Search among crystals of space group Cc that contain phosphorus for a set formation energy

There are 11 crystals of space group Cc that contain phosphorus. We need one with a formation energy of -1.066 eV/atom within 0.030 eV/atom. Each candidate is run separately with r2SCAN in VASP. Earlier runs already give the volume per atom for all candidates. See the table.

<table>
<tr><th>candidate</th><th>volume per atom (Å³)</th></tr>
<tr><td>Nb2AsP</td><td>16.74</td></tr>
<tr><td>LiPSe2</td><td>21.83</td></tr>
<tr><td>Ga2InAsP2</td><td>22.72</td></tr>
<tr><td>In2CdSnAs3P</td><td>27.75</td></tr>
<tr><td>AlGa2P3</td><td>20.33</td></tr>
<tr><td>Al3BP4</td><td>18.06</td></tr>
<tr><td>Nb3AsP2</td><td>16.47</td></tr>
<tr><td>Ga3AsP2</td><td>21.01</td></tr>
<tr><td>Ga3As2P</td><td>21.85</td></tr>
<tr><td>TaNb3P4</td><td>15.88</td></tr>
<tr><td>Zn2P3C2N</td><td>20.41</td></tr>
</table>

In earlier results for crystals of space group Cc that contain phosphorus, volume per atom and formation energy mostly rise together. A larger volume per atom points to a higher formation energy. The next candidate is picked on that basis. First candidate: Ga2InAsP2. Its formation energy is -0.439 eV/atom. Too high, so we look for a smaller volume per atom. Nb3AsP2 has 16.47 Å³. It gives -0.994 eV/atom. The result is above target. We move to a smaller volume per atom and pick TaNb3P4 (15.88 Å³). Result: -1.080 eV/atom. The target was -1.066 eV/atom. This crystal meets it, so the search stops.